The volume per atom of 17 crystals of space group Imm2 is calculated one candidate at a time, with rVV10 in the unnamed code, until one comes within 0.60 Å³ of 25.47 Å³.

The following table gives the known mean atomic mass of every candidate.

| candidate | mean atomic mass (u) |
|---|---|
| WMo3Se8 | 92 |
| B2AsN | 28 |
| TaMo3S8 | 60 |
| WMo3Te8 | 124 |
| Mo3SnTe6Se2 | 111 |
| NbMo3S8 | 53 |
| AgNO2 | 38 |
| WMo3S8 | 61 |
| AlGa2B2N5 | 26 |
| MgCd2Pb3O6 | 81 |
| NbMo3Te6Se2 | 109 |
| ReMo3S8 | 61 |
| B2PN | 17 |
| WMo3Te6Se2 | 116 |
| W2TeSe3 | 122 |
| Nb3MoS8 | 53 |
| AlB3N4 | 14 |

In selecting candidates, use was made of the observation that crystals of space group Imm2 with a higher mean atomic mass mostly have a larger volume per atom, according to earlier results.

Starting with MgCd2Pb3O6, the calculated value is 18.44 Å³. The value falls short of the target. The next candidate therefore has a higher mean atomic mass: WMo3Te8, at 124 u, which gives 26.60 Å³. From the last two results, a linear estimate gives a mean atomic mass of roughly 118 u. The nearest remaining candidate, WMo3Te6Se2, has 116 u and gives 25.39 Å³. Its value lies within the tolerance, and it is thus the crystal sought.